For CaMg2Sb2 (P-3m1), the pressure is changed until the isotopically pure lattice thermal conductivity at 300 K comes to 6.59 W/(m K), within 0.10 W/(m K). Method: PBEsol. Program: VASP. Runs are available only at 0, 1, 2 and 3 GPa.

At 0 GPa, the first run gives 4.98 W/(m K).

First run: extreme setting, value too low. Remaining settings lie on one side. Run at 2 GPa gives 6.54 W/(m K). This meets the target of 6.59 W/(m K). No further runs.